### SrSnO3 (cubic perovskite): finding the pressure that gives a chosen mean nearest-neighbour distance

I looked for the pressure at which SrSnO3 (cubic perovskite) has a mean nearest-neighbour distance of 2.1433 Å, allowing 0.0030 Å either way, and used r2SCAN in VASP 6.6.1 for every run. The settings are limited to 0, 4, 8 and 16 GPa, so any run has to use one of them.

I began with a run at 8 GPa and got 2.1704 Å.

The value so far is too high. Since pressure usually brings the atoms closer together, I moved to 16 GPa, which gave 2.1442 Å.

Since this lies within the tolerance, no further runs were needed. The search took two runs in total.